# Screening crystals of four elements for a chosen volume per atom

The task: among 13 crystals of four elements, find one with a volume per atom of 27.7 Å³, give or take 0.7 Å³. Each candidate is calculated separately with AM05, using SIESTA.

The table below gives the mean atomic mass of each candidate, which is known beforehand.

```
candidate,mean atomic mass (u)
HfTiV2O8 (Cmm2),38.0
Al2GaInP4 (P-4m2),45.3
Ba6GeSnO2 (Fm-3m),104.7
Mg2SeSO2 (R3m),31.9
NaLiBi2O6 (R32),54.4
Zn2CdHgS4 (Cm),71.5
Li3LaAsP (P3m1),44.3
AlIn2SbP2 (Imm2),73.4
KSnI2Br (P4/mmm),98.3
SnPbSbCl (Amm2),120.8
SnPb2TeS2 (Imm2),120.8
La6ZnInC2 (P4/mmm),103.8
MgPbSeS (R3m),85.6
```

Among crystals of four elements, a higher mean atomic mass has mostly gone with a larger volume per atom in earlier results, which tells us where to look. As a first try we take SnPbSbCl. The calculated volume per atom is 30.0 Å³. That's above the target. Next is La6ZnInC2, whose mean atomic mass is lower at 103.8 u, and it gives 27.5 Å³. This is within the tolerance. The answer is La6ZnInC2, with 27.5 Å³, found after two runs.